The goal is a crystal with a minimum direct gap of 1.309 eV, within 0.080 eV, from a pool of 14 crystals of 5 elements. Calculations with r2SCAN, run in the unnamed plane-wave code, check the candidates one by one. Earlier calculations supply one number per candidate, the mean nearest-neighbour distance:

| candidate | structure | mean nearest-neighbour distance (Å) |
|---|---|---|
| Al3In3SbAs3P2 | P31m | 2.498 |
| BaLiBiTeO6 | F-43m | 2.113 |
| CdAg2SnTe3S | Cc | 2.622 |
| BaNaHfBiO6 | F-43m | 2.240 |
| Zn4SiGeSn2O12 | R3 | 1.898 |
| Al2B4Sb2As3P | Cm | 2.176 |
| KCdCO3F | P-6m2 | 1.757 |
| CaMg2ZnCd2Se6 | Cm | 2.568 |
| HfTiInCuO6 | R3 | 1.982 |
| BaLiScTeO6 | F-43m | 2.089 |
| CdCuAgSiS4 | I-4 | 2.265 |
| Sr2Au2SeSF2 | P4mm | 2.613 |
| CuAg2C3S3N3 | Cm | 1.519 |
| BaLaAgTeO6 | F-43m | 2.161 |

Among crystals of 5 elements, a larger mean nearest-neighbour distance has mostly gone with a smaller minimum direct gap in earlier results, and the search uses this to pick candidates. The search starts with Al3In3SbAs3P2, whose minimum direct gap turns out to be 1.203 eV. The result lies below the target. We move to a crystal with a smaller mean nearest-neighbour distance, CdCuAgSiS4 (2.265 Å), and get 1.271 eV. That is close enough to the target to end the search, after two runs, with this crystal.